### Finding the strain along [0001] under uniaxial stress for a target minimum optical phonon frequency in ScInN2 (R-3m)

Calculations with PBE in Quantum ESPRESSO 7.5 are used to find a suitable strain along [0001] under uniaxial stress for ScInN2 (R-3m). The target is a minimum optical phonon frequency of 120.51 cm⁻¹. The tolerance is 0.50 cm⁻¹. Runs are possible only at the following settings: -0.75, 0, +0.75 and +1.5 %.

At 0 %, the first run gives 124.33 cm⁻¹. The value is too high. One run is not enough to know which way to go. A second run at +1.5 % provides this. It gives 117.16 cm⁻¹. The last two results define a straight line. This line meets the target at about +0.80 %. The next run uses the nearest setting, +0.75 %, and gives 120.81 cm⁻¹. This value lies within the tolerance. The search is complete after three runs.